The electron affinity is to be calculated, candidate by candidate, for 10 films that contain lead until one matches 2.74 eV within 0.05 eV. All runs use LDA in Quantum ESPRESSO. The structures used here were obtained from an earlier relaxation with PBEsol. Earlier calculations give the band gap of each candidate:

| candidate | crystal structure | film | band gap (eV) |
|---|---|---|---|
| Sn2PbTe3(001) | – | 10 Å, Sn at the surface | 0.30 |
| Pb2TeS(11-20) | P3m1 | 8.6 Å | 0.57 |
| PbF2(111) | fluorite | 13.6 Å | 4.13 |
| PbS(001) | rock salt | 11.8 Å | 1.13 |
| Pb3TeSeS(110) | I4mm | 9.3 Å | 0.62 |
| ZnPbS2(010) | Cm | 3.7 Å | 2.44 |
| RuPbO4(100) | P-42_1m | 4.7 Å | 0.24 |
| CdPbTe2(11-20) | R-3m | 8.8 Å | 0.44 |
| PbTe(110) | rock salt | 18.2 Å | 0.59 |
| BaSn2PbS4(010) | – | 12 Å, Pb at the surface | 1.68 |

Among films that contain lead, previous calculations indicate that those with a larger band gap tend to have a smaller electron affinity. The search uses this trend.

1. For RuPbO4(100), the first candidate, the electron affinity comes out as 5.47 eV.
2. The value is too high. Next comes PbF2(111), with a larger band gap of 4.13 eV, giving 2.76 eV.

This crystal meets the target of 2.74 eV within the tolerance, so the search stops here.